### Finding the biaxial strain in the (0001) plane that gives MoSeS (P-6m2) a target band gap

Here we search for the biaxial strain in the (0001) plane that brings the band gap of MoSeS (P-6m2) to 0.75 eV within 0.01 eV, using LDA in FLEUR MaX-R8.1. The crystal structures were relaxed beforehand with a different method, PBE+D3(BJ). Our choice is restricted to -2.4, -1.6, -0.8 and 0 %, because these are the only settings at which a run can be done.

The starting run at 0 % comes out at 0.65 eV. With the first run at one end of the range giving too low a value, the search can only continue toward the other end. The next step is -1.6 %, which yields 0.73 eV.

The direction was right, the step too short. At -2.4 %, further on, the result is 0.76 eV. This matches the target of 0.75 eV within the tolerance, so the search stops after three runs.

The table below lists every run described above, in the order in which it was made.

```
strain (%)  band gap (eV)
0                    0.65
-1.6                 0.73
-2.4                 0.76
```